Finding which of the 12 crystals that contain tellurium has a band gap of 1.97 eV, within 0.09 eV, meant calculating the candidates one after the other, which I did with HSE06+D3(BJ) in VASP. Before these calculations, the structures were relaxed with PBEsol. The mean atomic mass, which did not need calculating, is given for each candidate in the table below.

| candidate | structure | mean atomic mass (u) |
|---|---|---|
| La2TeO2 | I4/mmm | 87.5 |
| Mg4TeSe3 | Cm | 57.7 |
| Zn3CdTe4 | P-43m | 102.4 |
| HgCdTe2 | P3m1 | 142.1 |
| Mg2TeSe | Pmn2_1 | 63.8 |
| MgCd2HgTe4 | Cm | 120.0 |
| LiInTe2 | P3m1 | 94.2 |
| MgCdHg3Te5 | Imm2 | 137.6 |
| BeTe | NiAs type | 68.3 |
| Mg2TeS | P3m1 | 52.1 |
| Sr4TeS3 | Pm-3m | 71.8 |
| Zn4Te3Se | P3m1 | 90.4 |

Earlier results for crystals that contain tellurium show that those with a higher mean atomic mass mostly have a smaller band gap, and I used this to guide the choice.

For Sr4TeS3, the first one I calculated, the result was 3.01 eV. To bring the value down, the next candidate needed a higher mean atomic mass, so I took Zn3CdTe4 (102.4 u), which gave 2.01 eV. That matches 1.97 eV, so this crystal is the one the search was after.